This search finds the pressure for which the band gap of AlGa2P3 (I-4m2) equals 2.705 eV within 0.010 eV. Calculations: GLLB-SC, GPAW 26.7.0. The structures were relaxed beforehand with PBE. The available settings are 0, 2, 4 and 8 GPa. No other settings can be run.

At 0 GPa, the first run gives 2.768 eV. The first run used an end setting and gave a value that was too high. Only settings on one side remain. The next is 4 GPa, which gives 2.629 eV. A linear estimate from the last two runs points to about 1.8 GPa. We run the nearest setting, 2 GPa, and get 2.699 eV. This lies within the tolerance of the target. The search took three runs.